This search runs through 12 crystals that contain oxygen to find a band gap of 2.17 eV, allowing 0.20 eV. Calculations with PBE+D3 in Quantum ESPRESSO 7.5 are done for one crystal at a time. All structures had been relaxed with PBE before these calculations. The table gives the known mean atomic mass for every candidate.

| candidate | mean atomic mass (u) |
|---|---|
| Si2GeO6 (C2) | 24.98 |
| GeSnO4 (Pmn2_1) | 42.56 |
| SnO2 (I4_1/amd) | 50.24 |
| Lu2O3 (P-3m1) | 79.59 |
| Cs6IClO2 (P-6m2) | 99.18 |
| MgZnO2 (P-4m2) | 30.42 |
| LuAl2GaO6 (R3) | 39.47 |
| Zn2Al3GaO8 (R-3m) | 29.24 |
| MgZnO2 (P4/mmm) | 30.42 |
| Mg3ZnO4 (P3m1) | 25.29 |
| Cu3AuO8 (Amm2) | 42.97 |
| SiO2 (P6_422) | 20.03 |

For crystals that contain oxygen, earlier results indicate that the band gap is mostly smaller where the mean atomic mass is higher. This serves as a guide.

For the first candidate, Si2GeO6, the calculated band gap is 4.57 eV. Since the value is too high, the search moves to a higher mean atomic mass. SnO2, with 50.24 u, gives 1.29 eV. A straight line through the two most recent points reaches the target at a mean atomic mass of roughly 43.46 u. The nearest candidate left is Cu3AuO8, at 42.97 u, and its result is 0.00 eV. The value for Cu3AuO8 went against the rule of thumb, away from the target. This shows that the mean atomic mass does not account for everything. The search carries on. Since the value is too low, the search moves to a lower mean atomic mass. Mg3ZnO4, with 25.29 u, gives 2.15 eV. The target was 2.17 eV. This crystal meets it within the tolerance, so the search stops here.